### Locating the biaxial strain in the (001) plane at which VWO4 (Cmmm) attains a target volume per atom

Calculations with PBE (CP2K) are used to find the biaxial strain in the (001) plane that brings the volume per atom of VWO4 (Cmmm) to 10.71 Å³, within 0.02 Å³. Calculations are available only at the following settings: -2, -1, 0, +1 and +2 %.

At 0 %, the initial calculation yields 10.57 Å³. The result so far is too low. Given that stretching a crystal usually gives it more volume, +1 % is chosen next and yields 10.70 Å³. This agrees with the target within the tolerance. The search ends after two runs.